# Crystals of three elements with a given band gap

Which of 15 crystals of three elements has a band gap of 2.0 eV, within 0.2 eV? The band gap is calculated for one candidate at a time with mBJ in VASP. Structures had previously been relaxed with HSE06. For each candidate the mean atomic mass is known beforehand:

| candidate | structure | mean atomic mass (u) |
|---|---|---|
| W3MoO12 | I4mm | 52.47 |
| B4As3P | Cm | 37.37 |
| YNbO4 | I4_1/a | 40.97 |
| AlAgTe2 | I-42d | 97.51 |
| CaSn2O5 | C2/c | 44.69 |
| BaSiO3 | cubic perovskite | 42.68 |
| Na3SbSe4 | I-43m | 63.33 |
| ZnGa2O4 | spinel | 38.40 |
| AlAgO2 | R-3m | 41.71 |
| BaZnO2 | Cmcm | 58.68 |
| GePb3Te4 | R3m | 150.58 |
| SiC2N4 | Pn-3m | 15.45 |
| Au2MoO4 | spinel | 79.13 |
| Pb2TeSe | P4/mmm | 155.24 |
| Na2CO3 | P6_3/mmc | 17.66 |

Earlier results for crystals of three elements show that those with a higher mean atomic mass mostly have a smaller band gap, which guides the choice of candidates. CaSn2O5 is taken first and gives 3.4 eV. The value is too high. Na3SbSe4 is calculated next, because its mean atomic mass of 63.33 u is higher. The result is 1.9 eV. The search ends here, as this crystal fulfils the requirement.